### Searching aluminium vacancies for a chosen defect formation energy

In this example we search among 16 aluminium vacancies. The goal is a defect formation energy of 7.84 eV, within 0.50 eV. We run r2SCAN calculations in VASP, one candidate after another. Earlier calculations give the outward shift of the neighbours of each candidate. The table below lists these values.

```
candidate   crystal structure                                                      defect  mean outward shift of neighbours (Å)
TiAl4Cu                  Cmmm                  Al vacancy (site 3 of 5), cell of 23 atoms                                 −0.02
HfAl                   P4/mmm                                Al vacancy, cell of 31 atoms                                  0.00
Al3Ga2InN6                 Cm                  Al vacancy (site 3 of 3), cell of 35 atoms                                  0.24
Hf2Al3                   Fdd2                 Al vacancy (11-fold site), cell of 29 atoms                                 −0.04
AlCu                     C2/m        Al vacancy (next to 6 Al and 6 Cu), cell of 29 atoms                                 −0.05
Al2PN                    R-3m                                Al vacancy, cell of 27 atoms                                 −0.01
Al3PN2                   P3m1                  Al vacancy (site 3 of 6), cell of 35 atoms                                  0.47
LuAl3O6                    R3                  Al vacancy (site 2 of 3), cell of 39 atoms                                  0.20
AlN                  wurtzite                                Al vacancy, cell of 35 atoms                                  0.19
Al4NiRhRu2               Pmm2  Al vacancy (next to 6 Al, 2 Rh and 6 Ru), cell of 31 atoms                                 −0.01
Nb3Al                   Pm-3n                                Al vacancy, cell of 31 atoms                                  0.01
Al7Cu                    C2/m                  Al vacancy (site 3 of 4), cell of 23 atoms                                 −0.03
AlWMo2                Heusler                                Al vacancy, cell of 31 atoms                                 −0.19
Y2ScAlO6                  R-3                                Al vacancy, cell of 39 atoms                                  0.15
Al2Cu            antifluorite                                Al vacancy, cell of 23 atoms                                  0.03
GaAlP2                     Cm                  Al vacancy (site 3 of 3), cell of 35 atoms                                 −0.03
```

For aluminium vacancies, a larger outward shift of the neighbours mostly goes with a higher defect formation energy. Earlier results show this. It helps us pick the next candidate.

Our first choice is the Al vacancy in Y2ScAlO6. For it we obtain 13.16 eV.

This result is too high. So we pick a crystal with a smaller outward shift of the neighbours. We choose the Al vacancy in Hf2Al3, whose outward shift of the neighbours is −0.04 Å. It gives 1.74 eV.

A straight line through the last two results puts the target at an outward shift of the neighbours of about 0.06 Å. Of the remaining candidates, the Al vacancy in Al2Cu comes nearest (0.03 Å), and it gives 2.18 eV.

This search ends without finding the wanted crystal. The results so far narrow the outward shift of the neighbours down to a range. The search rule narrows it in the same way. That range runs from 0.03 Å to 0.15 Å. No untried candidate has an outward shift of the neighbours inside it. The closest we came was the Al vacancy in Y2ScAlO6, at 13.16 eV.